The goal is to find which of 8 crystals with the half-Heusler structure has a density of 8.3 g/cm³, within 0.1 g/cm³. The density is calculated with AM05 in Quantum ESPRESSO, one candidate at a time.

The mean atomic mass does not need to be calculated. The table lists it for every candidate.

| candidate | mean atomic mass (u) |
|---|---|
| ZnHgAs | 114 |
| ZnHgP | 99 |
| BaClF | 64 |
| ZrCoSb | 91 |
| VFeSb | 76 |
| VRuSb | 91 |
| PbClF | 87 |
| ZnAuAs | 112 |

Among crystals with the half-Heusler structure, a higher mean atomic mass mostly goes with a higher density. This is known from earlier results. It helps us choose the next candidate. I started with BaClF. The calculation gives 4.0 g/cm³. This result is too low. So the next candidate should have a higher mean atomic mass. I chose ZnHgP, with a mean atomic mass of 99 u. It gives 8.2 g/cm³. The result lies within the tolerance. This crystal is the answer, found after two runs.